For TaW2Mo3N6 (P3m1), the question was at which biaxial strain in the (11-20) plane its volume per atom would equal 11.81 Å³, within 0.01 Å³. It was answered with PET-OMAD-S calculations run in UPET. Only -0.75, 0, +0.75 and +1.5 % were available as settings for the runs.

At 0 %, the first result was 11.78 Å³. At this point the result was too low. It is known that stretching a crystal usually gives it more volume, so the search moved to +0.75 %. This gave 11.82 Å³. Since this lay within the tolerance, the search was complete.